### How the pressure controls the refractive index of LaAgO2 (P6_3/mmc)

We want the pressure at which LaAgO2 (P6_3/mmc) has a refractive index of 2.258, give or take 0.010. To find it we run PBE calculations with VASP 6.6.1. Keep in mind, though, that runs are possible at 0, 5, 10 and 20 GPa and nowhere in between.

Our opening run at 0 GPa yields 2.173. An extreme setting was tried first, and its value is too low. The search therefore moves to the remaining side, starting with 5 GPa, which yields 2.200. From the last two runs, a straight line suggests about 15.7 GPa. So 20 GPa is next, being the nearest we have, and it comes out at 2.275. So the target lies between the results at 5 GPa and 20 GPa, and the next run goes at 10 GPa, in between. It gives 2.226. Here the search ends without a setting that works. The target of 2.258 lies between the results for 10 GPa and 20 GPa, which are neighbours among the available settings, but neither result is within the tolerance. The closer of the two is 20 GPa, with 2.275, and a straight line between the two results would reach the target at about 16.5 GPa.